## Identifying a crystal of suitable elastic constant C11 among crystals of space group R-3m that contain copper

To find an elastic constant C11 of 242.21 GPa within 4.00 GPa among 12 crystals of space group R-3m that contain copper, the candidates are calculated one by one with EAM in LAMMPS 22 Jul 2025.

Earlier calculations give the volume per atom of each candidate, listed in the following table.

```
candidate   volume per atom (Å³)
TaCu                      14.318
AlCu2Ag                   14.608
Co3Ni3Cu2                 11.429
Al2Cu3Ag3                 15.373
Cu3Ag2                    14.376
Al2Cu3Pt3                 13.129
AlCu2Pt                   12.950
Ta7Cu6                    14.926
AlNi2Cu4Pt                12.292
CuAg                      14.942
Co5Cu3                    11.357
Co2Cu3                    11.560
```

For crystals of space group R-3m that contain copper, earlier results indicate that the volume per atom and the elastic constant C11 mostly move in opposite directions: a larger volume per atom tends to accompany a smaller value of elastic constant C11. The choice of candidates follows this.

First, AlNi2Cu4Pt is calculated, giving an elastic constant C11 of 200.88 GPa.

To raise the value, the next candidate is Co5Cu3, with a smaller volume per atom of 11.357 Å³. Its result is 269.39 GPa.

A straight line through the previous two results reaches the target at a volume per atom of about 11.728 Å³. Calculating Co2Cu3, the closest remaining candidate at 11.560 Å³, gives 243.46 GPa.

This crystal fulfils the condition, which concludes the search.